This section determines the biaxial strain in the (001) plane at which BaNaCeAsO6 (F-43m) attains a minimum direct gap of 2.39 eV, within 0.03 eV, using LAK calculations carried out in VASP 6.6.1. For the structures themselves, a prior relaxation with PBEsol was used. Calculations are available at -4.5, -3, -1.5 and 0 % and at no other settings.

The search opens with a run at 0 %, which gives 2.11 eV.

Too low a value from the first run, made at the end of the available range, leaves only one direction open. The next run therefore uses -1.5 % and gives 2.22 eV.

Fitting a straight line to the last two runs gives an estimate of about -3.8 % for the target. With -4.5 % as the nearest available setting, the result is 2.47 eV.

A straight line through the last two runs reaches the target at about -3.5 %. The nearest available setting is -3 %, which gives 2.34 eV.

No available setting meets the target of 2.39 eV within the tolerance. It lies between the results for -4.5 % and -3 %, which are neighbours, and the nearer one is -3 %, giving 2.34 eV. Joining the two results by a straight line gives about -3.6 %.